For ScIn3O6 (R3), the volume per atom is to be brought to 12.96 Å³, within 0.02 Å³, by choosing the biaxial strain in the (0001) plane. Calculations with PBE in GPAW at different settings settle the question. Here the available settings are -0.8, 0, +0.8 and +1.6 %, and results exist for no others.

At 0 %, the first run gives a value of 12.85 Å³. We know that stretching a crystal usually gives it more volume. With the value so far too low, this tells us to continue with +0.8 %, and that run yields 12.96 Å³. This meets the target of 12.96 Å³ within the tolerance, which ends the search.